The median optical transition energy of Al4C3 (R-3m) depends on the share of Al replaced by Ga. The setting at which it reaches 5.776 eV, within 0.040 eV, is located here by calculations with r2SCAN (shifted to the HSE06 gap) in VASP 6.6.1. Calculations can be performed only at the following settings: 0, 25, 62.5, 87.5 and 100 %.

The search begins at 62.5 %, where the value obtained is 6.231 eV. The result lies above the target. To establish which way to move, a second run is made at 25 %, yielding 6.652 eV. As the previous change moved the result away from the target, the search turns to the other side, to 100 %. The value there is 5.774 eV. The deviation from the target is within the tolerance, and the search ends here. Interpolated between the runs, the exact target of 5.776 eV lies at approximately 99.8 %.